We want to find the pressure at which Ag3Bi2SbS6 (P-3m1) has a lattice parameter a of 3.998 Å, give or take 0.004 Å. To do so, we run calculations with PBE in GPAW 26.7.0. Only the following settings can be computed: 0, 1.5, 3 and 6 GPa.

At 0 GPa, the starting point, the result is 4.021 Å.

With the current result too high, physics offers a clear hint: pressure usually shortens the lattice parameters. Following that hint, the search moves to 3 GPa, which gives 3.979 Å.

Following a straight line through the latest two runs leads to roughly 1.6 GPa. At 1.5 GPa, the closest setting, the value is 3.998 Å.

With 3.998 Å at 1.5 GPa, the 3.998 Å target is met after three runs.